### Finding the pressure at which LaB2ClO4 (P-1) has a desired mean nearest-neighbour distance

Using MACE 0.3.16 with MACE-MPA-0, we searched for the pressure that brought the mean nearest-neighbour distance of LaB2ClO4 (P-1) to 1.667 Å, within a tolerance of 0.002 Å. Only the settings 0, 4, 8 and 12 GPa were available for the calculations.

The first run, at 0 GPa, gave 1.681 Å. It is known that pressure usually brings the atoms closer together. As the current value was too high, 4 GPa was tried next and yielded 1.668 Å. This met the target of 1.667 Å within the tolerance, completing the search after two runs.